FeCoB2 (Amm2): the strain along [100] under uniaxial stress that gives the wanted maximum atomic spin moment

Calculations with PBE in VASP 6.6.1 are used to find the strain along [100] under uniaxial stress at which FeCoB2 (Amm2) has a maximum atomic spin moment of 1.05 μB, to within 0.01 μB. Calculations are available for -2, -1, 0, +1 and +2 % only.

A first run at +1 % gives 0.94 μB. As the result is too low and its dependence on the setting is not yet known, +2 % is tried as a second point. It yields 0.89 μB.

The target is estimated at about -1.2 % by a straight line through the last two points. A run at -1 %, the nearest available setting, gives 1.02 μB. From the last two runs, a straight line suggests about -1.7 %. The closest setting available is -2 %, which yields 1.05 μB. This is within the tolerance, and the search is ended.